Using HSE06@PBE in GPAW, I searched 11 films with (100) faces that contain antimony for an ionisation energy of 4.97 eV, within 0.09 eV, one calculation at a time. The atomic positions and cells had been relaxed with PBE before I ran these calculations. The table below lists the band gap for every candidate, taken from earlier calculations.

\begin{tabular}{lrrr}
\hline
candidate & crystal structure & film & band gap (eV) \\
\hline
In6BiSb2AsP2(100) & – & 9 Å, Bi at the surface & 0.7 \\
Sr4Sb2O(100) & I4/mmm & 10.0 Å & 0.9 \\
AlGa2SbAs2(100) & I-4m2 & 4.2 Å & 1.6 \\
In3SbAsP(100) & – & 9 Å, As at the surface & 1.1 \\
AlGa2Sb3(100) & Imm2 & 6.6 Å & 0.6 \\
Ga5SbP4(100) & Imm2 & 4.0 Å & 2.4 \\
Ga4In2SbAsP4(100) & – & 8 Å, Sb at the surface & 1.8 \\
PbSbBrO2(100) & I4mm & 5.9 Å & 2.0 \\
Li2AgSb(100) & Cmcm & 8.1 Å & 0.8 \\
BiSb2I2Br(100) & P2\_1 & 8.7 Å & 1.8 \\
BiSbSe3(100) & Pnma & 5.8 Å & 1.5 \\
\hline
\end{tabular}

Earlier results for films with (100) faces that contain antimony show that those with a larger band gap mostly have a higher ionisation energy, and I used this to guide my choice.

First up is Ga4In2SbAsP4(100), with an ionisation energy of 5.35 eV.

Since the value is too high, I chose AlGa2SbAs2(100), with a band gap of 1.6 eV, which is smaller. The result is 5.32 eV.

The value is too high, so the next candidate has a smaller band gap: BiSbSe3(100), at 1.5 eV, giving 5.73 eV.

With BiSbSe3(100), the value went the wrong way despite the rule of thumb. Clearly the band gap is not the whole story, and the search continues. Since the value is too high, I chose In3SbAsP(100), with a band gap of 1.1 eV, which is smaller. The result is 5.00 eV.

This crystal fits the target of 4.97 eV, and I stopped there after four runs.